For HfS2 (CdI2 type), the electron affinity is to be brought to 5.15 eV, within 0.01 eV, by choosing the number of layers. Calculations with vdW-DF-cx in SIESTA at different settings settle the question. The geometries were taken from an earlier relaxation with PBE+D3(BJ), a method different from the one used here. Calculations are available only at 1, 2, 3 and 5 layers, so the answer has to be chosen from among these settings.

The first run, at 2 layers, gives 5.20 eV. The value is above the target, but one run alone does not show the direction, so we try 3 layers next and obtain 5.23 eV. This moved away from the target, so we turn round and try 1 layer, on the other side, obtaining 5.15 eV. The result agrees with 5.15 eV to within the tolerance, and no further runs are needed.